To find which of 16 films that contain nitrogen reaches an ionisation energy of 4.924 eV, to within 0.100 eV, the candidates go through r2SCAN calculations in the unnamed plane-wave code one at a time. The table shows the mean nearest-neighbour distance for every candidate, taken from earlier calculations.

```
candidate	crystal structure	film	mean nearest-neighbour distance (Å)
Sc4AlGaN6(010)	C2/m	9.2 Å	2.053
Sn3N4(0001)	P6_3/m	5.2 Å	2.001
YSc2In2N5(010)	Imm2	6.9 Å	2.271
YSc2InN4(100)	I-4m2	9.3 Å	2.222
ScAlIn2N4(010)	Cm	3.4 Å	1.899
AlGa3P2N2(010)	Cm	8.8 Å	2.005
Ba3ZnN2O(110)	P4/mmm	8.6 Å	2.267
AlGaPN(11-20)	R3m	6.9 Å	1.919
Sc3AlN4(11-20)	R-3m	4.6 Å	2.054
YCN(010)	C2/m	5.6 Å	1.665
LiSiNO(100)	Pca2_1	7.9 Å	1.681
ZnCN2(110)	I-42d	12.4 Å	1.398
ScInN2(110)	P4/mmm	11.4 Å	2.242
Lu2YN3(010)	Immm	9.6 Å	2.308
YSc3InN5(110)	I4mm	6.9 Å	2.221
GaAgBrN(11-20)	R3m	5.0 Å	2.084
```

Within films that contain nitrogen, earlier results link a larger mean nearest-neighbour distance to a lower ionisation energy in most cases. That link steers the choice.

First up is Sc4AlGaN6(010), which gives 3.557 eV.

That is too low, so the next candidate should have a smaller mean nearest-neighbour distance: LiSiNO(100), at 1.681 Å. It gives 6.192 eV.

A straight line through the last two results puts the target at a mean nearest-neighbour distance of about 1.860 Å. Of the crystals left, ScAlIn2N4(010) comes nearest, at 1.899 Å, and gives 4.868 eV.

That is close enough to the target to end the search, after three runs, with this crystal.